## Screening crystals of space group I-4m2 by Fermi velocity

We have 10 crystals of space group I-4m2 and want the one whose Fermi velocity is 11.54 ×10⁵ m/s, give or take 0.30 ×10⁵ m/s. Using PBEsol in GPAW, we compute the Fermi velocity candidate by candidate. The crystal structures had been relaxed beforehand, using PBE.

We start from the known mean atomic mass of each candidate:

| candidate | mean atomic mass (u) |
|---|---|
| SiPb | 117.6 |
| MnFePt2 | 125.2 |
| FeCoPt2 | 126.2 |
| FeCoNi2 | 58.0 |
| GaPb | 138.5 |
| FeCoPd2 | 81.9 |
| SnBi | 163.8 |
| AlNiCu | 49.7 |
| AlNiAu | 94.2 |
| GePb | 139.9 |

Among crystals of space group I-4m2, a higher mean atomic mass mostly goes with a higher Fermi velocity, according to earlier results. That helps us pick the next candidate.

Starting with AlNiCu, we get 6.92 ×10⁵ m/s.

That is too low, so next we take a crystal with a higher mean atomic mass: AlNiAu, whose mean atomic mass is 94.2 u. It gives 6.33 ×10⁵ m/s.

For AlNiAu, the value went the wrong way despite the rule of thumb. Clearly the mean atomic mass does not decide everything, and the search continues. Since the result is below the target, we pick GePb, with a higher mean atomic mass of 139.9 u. Result: 11.27 ×10⁵ m/s.

That is within the tolerance, so the search is over.